The aim is to find which of 16 crystals of space group P3m1 has a density of 4.93 g/cm³, within 0.20 g/cm³. The density is calculated for one candidate at a time with PET-OMat-S+D3(BJ) in UPET 0.3.1. For all candidates the mean atomic mass is known in advance. The values are:

```
candidate,mean atomic mass (u)
Cd2HgTe3,134.7
In3AsP2,80.2
MgZn2Cd3S6,57.1
Cd2HgSe3,110.4
Zn3TeSeS,72.5
Al2GaSb2As,73.7
ZrVSnS6,50.4
MgZn2O3,33.8
Ge3SeS5,50.8
LaLuO3,72.4
HgCdSe2,117.7
Bi3Te2Se,160.2
Ca2SbI,82.2
MgCd2Te2Se,97.2
In4Se3S,91.0
Cd2HgS3,86.9
```

The choice was guided by earlier results for crystals of space group P3m1, in which a higher mean atomic mass mostly comes with a higher density.

The first calculation is for Cd2HgTe3 and gives 6.41 g/cm³.

Too high a value calls for a lower mean atomic mass. The next candidate, MgCd2Te2Se with 97.2 u, gives 5.06 g/cm³.

With this result the search is complete: this crystal is the one required.